This section identifies which of 12 films with (110) faces has an ionisation energy of 6.43 eV, within 0.10 eV. The ionisation energy is calculated for one candidate at a time with HSE06@PBE in GPAW. The calculations start from structures that had already been relaxed with PBE.

Each candidate's band gap has been determined in earlier calculations. The values are as follows.

```
candidate	crystal structure	film	band gap (eV)
Na2Se(110)	–	10 Å, Na at the surface	2.845
Na2Te(110)	antifluorite	15.5 Å	2.743
ZnGeP2(110)	I-42d	5.8 Å	0.915
GaAgSe2(110)	I-42d	6.4 Å	2.466
SnTe(110)	rock salt	13.6 Å	0.781
Y2Si2SO6(110)	–	11 Å, S at the surface	5.421
SnS2(110)	I-42d	8.7 Å	2.620
CsRbGeF6(110)	F-43m	12.7 Å	8.096
AlP(110)	zinc blende	13.6 Å	1.799
Cs2SnI4Br2(110)	Imm2	20.6 Å	1.400
ZnBeO2(110)	I-42d	9.1 Å	4.409
HfSnO4(110)	C2/m	11.3 Å	4.091
```

The choice of candidates rests on a trend seen in earlier results for films with (110) faces, where a larger band gap mostly comes with a higher ionisation energy. The search begins with HfSnO4(110), whose ionisation energy comes out as 8.63 eV. Since the result is too high, ZnGeP2(110) is chosen next for its smaller band gap (0.915 eV). Its calculation yields 5.88 eV. A linear estimate from the last two results puts the target near a band gap of 1.550 eV. The nearest remaining candidate is Cs2SnI4Br2(110), at 1.400 eV, which yields 6.42 eV. With its result inside the tolerance, this crystal is the one sought, and no further candidates are examined.